The task is to find the share of Au replaced by Ag that gives TiAu (P4/nmm) a lattice parameter a of 3.304 Å within 0.001 Å. Each run is an r2SCAN calculation in the unnamed code. Runs are restricted to the following settings: 0, 6.25, 12.5 and 25 %.

The first run, at 0 %, gives 3.326 Å. The first result, taken at the outermost setting, exceeded the target. The search can only move one way from there, so 12.5 % followed, giving 3.316 Å. Drawing a straight line through the last two results gives roughly 27.5 %. The next run is at 25 %, the nearest available setting, and gives 3.304 Å. The value is acceptably close to 3.304 Å, so no further runs are needed.